What share of Sn replaced by Ru puts the lattice parameter a of BaSnO3 (cubic perovskite) at 4.18 Å? Within 0.01 Å is good enough. We try settings one by one with SevenNet-0 in SevenNet. We can't pick any setting we like. We can run at 0, 33.3, 66.7 and 100 %, and only there.

The first run is at 66.7 %, and it gives 4.12 Å. The value is too low. To see which way it moves, we need a second run. At 33.3 % it's 4.16 Å. Right direction, too small a step. Next is 0 %. Result: 4.19 Å. Close enough to 4.18 Å. We can stop. If we interpolate between the runs, we'd hit exactly 4.18 Å at about 11.1 %.